The search covers 16 crystals of space group P4/nmm, looking for one with a net spin moment per atom of 1.77 μB, within 0.07 μB. Each candidate is calculated separately with PBEsol in FLEUR.

Each candidate's density of states near the Fermi level has been calculated before. The values are as follows.

| candidate | DOS within 0.2 eV of the Fermi level (states/eV per atom) |
|---|---|
| CoNi | 1.254 |
| MnCdBi2 | 0.649 |
| SmPTe | 3.482 |
| MnInGe | 0.590 |
| MnZnGe | 0.576 |
| LaFeAsO | 0.480 |
| TiCo | 1.163 |
| Mn2As | 0.607 |
| SrMnSi | 0.713 |
| LaMnSi | 0.812 |
| CaMnSi | 0.754 |
| LaMnPO | 0.583 |
| MgMnGe | 0.551 |
| LaCoSi | 0.520 |
| SmSbTe | 3.146 |
| CaMnBi2 | 0.339 |

Within crystals of space group P4/nmm, earlier results link a higher density of states near the Fermi level to a larger net spin moment per atom in most cases. That link steers the choice.

The search starts with CaMnBi2, whose net spin moment per atom turns out to be 0.00 μB. The result is too low. Aiming higher, we pick a candidate with a higher density of states near the Fermi level, namely SmSbTe with 3.146 states/eV per atom, and obtain 1.78 μB. This is the crystal the search was looking for, found after two runs.